# Biaxial strain in the (001) plane as a means of setting the minimum optical phonon frequency of NbCoSb (half-Heusler)

For NbCoSb (half-Heusler), the question is which biaxial strain in the (001) plane brings the minimum optical phonon frequency to 181.5 cm⁻¹, within 1.0 cm⁻¹. This is answered by calculations with PBEsol in VASP 6.6.1. Runs are limited to 0, +0.8, +1.6 and +2.4 %, and no intermediate settings are available.

At 0 %, the starting point, the result is 198.9 cm⁻¹. A value that is too high at the outermost setting leaves only one direction for the search. The next run therefore used +0.8 %, and the value obtained was 189.9 cm⁻¹. A linear estimate from the last two results places the target near +1.55 %. We therefore run at +1.6 %, the closest available setting, and obtain 180.9 cm⁻¹. The result is within the tolerance of the target value, so no further runs are needed.